To find the share of Cd replaced by Zn for which the bulk modulus of CdO (rock salt) is 132.51 GPa (within 3.00 GPa), I ran a series of MACE-MPA-0 calculations in MACE. Only 0, 25, 50, 75 and 100 % can be used as settings.

Starting at 75 %, I obtain 154.53 GPa. This is above the target, and a single run does not show which way to go, so I made a second run at 25 %. It gives 131.12 GPa. This is within the tolerance of the target, so I stopped the search here.